**The mean nearest-neighbour distance of LaAlO3 (cubic perovskite) as a function of share of Al replaced by Ti**

The task is to find the share of Al replaced by Ti at which LaAlO3 (cubic perovskite) has a mean nearest-neighbour distance of 2.1185 Å, to within 0.0100 Å. The calculations use PBE in VASP 6.6.1. The choice of settings is limited to 0, 33.3, 66.7 and 100 %.

We start at 66.7 % and obtain 2.0851 Å.

The result falls short of the target. A second run at 0 % is needed to see the trend, and it yields 2.0632 Å.

Moving this way made things worse, so we turn to 100 %. This gives 2.1414 Å.

Between the neighbouring settings 66.7 % and 100 % the result passes the target of 2.1185 Å, yet neither falls within the tolerance. The closer one is 100 %, at 2.1414 Å. By linear interpolation the target would be reached at about 86 %.